In this exercise, we look for the biaxial strain in the (100) plane at which RbAlPBr (Cc) has a mean nearest-neighbour distance of 2.6526 Å, to within 0.0007 Å. The calculations use PBEsol in VASP 6.6.1. Keep in mind that runs exist for 0, +0.5, +1 and +1.5 % only.

At 0 %, the first calculation gives 2.6476 Å. We move to +1 %, since the value so far is too low and stretching a crystal usually moves its atoms apart. This run gives 2.6547 Å.

The linear estimate from the last two runs is about +0.70 %. Of the available settings, +0.5 % is nearest. It gives 2.6511 Å. Between +0.5 % and +1 % there is no other setting to try, and the target of 2.6526 Å falls between their results. Neither result is within the tolerance. We report +0.5 % as the closest, with 2.6511 Å, and note that a straight line between the two results crosses 2.6526 Å at about +0.71 %.